# Finding the strain along [0001] under uniaxial stress that gives ScInN2 (R-3m) a chosen minimum direct gap

Using SIESTA 5.4.2 with PBE, we search for the strain along [0001] under uniaxial stress giving ScInN2 (R-3m) a minimum direct gap of 2.180 eV, within 0.009 eV. We can run at -0.75, 0, +0.75 and +1.5 % only.

A first run at 0 % returns 2.152 eV. Since the result falls short and a single run cannot show the direction, we probe -0.75 %. The result is 2.198 eV. No setting reaches the target. -0.75 % and 0 % are neighbours, and 2.180 eV lies between their results, yet neither falls within the tolerance. The closest is -0.75 %, with 2.198 eV, and a straight line between the two results meets the target at about -0.46 %.